Which of these 14 crystals of two elements has a density of 2.89 g/cm³, to within 0.20 g/cm³? To find out, we calculate the density for one candidate at a time, using PBE in the unnamed code. To guide the search, we can use the mean atomic mass, which is known for all candidates. Here it is:

\begin{tabular}{lrr}
\hline
candidate & structure & mean atomic mass (u) \\
\hline
LiCl & CsCl type & 21 \\
Tl2Se & antifluorite & 163 \\
RhC & zinc blende & 57 \\
InP & I-4m2 & 73 \\
SnTe3 & Cu3Au type & 125 \\
Rb4O & I4/mmm & 72 \\
Si3F2 & Fmmm & 24 \\
KRu2 & CdI2 type & 80 \\
ScAl5 & P-3m1 & 30 \\
Gd3O5 & P-3m1 & 69 \\
Sb5O & P4/mmm & 104 \\
NbAu & P6/mmm & 145 \\
SiGe5 & Imm2 & 65 \\
Sn3Te2 & P4/nmm & 122 \\
\hline
\end{tabular}

Earlier calculations on crystals of two elements show a trend that guides our choice: crystals of this kind with a higher mean atomic mass mostly have a higher density.

Our first choice is InP, and the calculation gives 4.57 g/cm³. Since the value exceeds the target, the next candidate should have a lower mean atomic mass. The calculation for RhC, whose mean atomic mass is 57 u, gives 7.94 g/cm³. The result for RhC moved away from the target, against the rule of thumb. So the mean atomic mass is not all that matters here. We continue the search. To bring the value down, a crystal with a lower mean atomic mass is needed. LiCl, with a mean atomic mass of 21 u, gives 1.99 g/cm³. A linear estimate from the last two results suggests a mean atomic mass of about 26 u. Among the crystals still left, Si3F2 is nearest, at 24 u. Its result is 2.02 g/cm³. Since the value is too low, a crystal with a higher mean atomic mass is chosen next. This is ScAl5, with 30 u, and it gives 2.76 g/cm³. This falls within the tolerance, so the search is complete after five runs, and this crystal is our answer.